## Which of the crystals of space group I-4m2 has the wanted minimum direct gap

The task is to find, among 13 crystals of space group I-4m2, a crystal whose minimum direct gap is 0.531 eV to within 0.100 eV. The minimum direct gap is computed with PW91 in GPAW, one crystal after another. Keep in mind that the geometries come from a PBEsol relaxation carried out beforehand.

The table lists the mean atomic mass of the candidates, which is known in advance.

| candidate | mean atomic mass (u) |
|---|---|
| HfSi2SnO8 | 40 |
| AlGa2Sb3 | 89 |
| Mg2HgSe2S | 73 |
| TaSi2BiO8 | 48 |
| Zn2HgSe2S | 87 |
| Cd2HgSe2S | 103 |
| HfSi2GeO8 | 36 |
| NbSi2BiO8 | 41 |
| Sc2GeTe2S2 | 69 |
| MgZn2S3 | 42 |
| ZrHfSi2O8 | 38 |
| AlGa2As3 | 65 |
| GeSnO4 | 43 |

Earlier results for crystals of space group I-4m2 show that those with a higher mean atomic mass mostly have a smaller minimum direct gap. We use this to decide which candidate to try next. We start with GeSnO4 and obtain 1.890 eV. The value exceeds the target. Next is Sc2GeTe2S2, with a higher mean atomic mass, namely 69 u. The calculation gives 0.531 eV. So this is the crystal we were looking for.